Which biaxial strain in the (100) plane gives the target density in Li2TaNbO6 (Amm2)

For Li2TaNbO6 (Amm2), the density is to be brought to 4.351 g/cm³ within 0.010 g/cm³ by choosing the biaxial strain in the (100) plane. Runs use PBE in Quantum ESPRESSO. The choice is restricted to 0, +1.5, +3 and +4.5 %.

Starting at 0 %, the value comes out at 4.446 g/cm³. The value so far is too high. Since stretching a crystal usually lowers its density, the next setting is +3 %, on the side this points to. It gives 4.249 g/cm³. A straight line through the two latest points meets the target at roughly +1.4 %. Next is +1.5 %, the nearest available, giving 4.347 g/cm³. That meets the target of 4.351 g/cm³ within the tolerance, so no further runs are needed.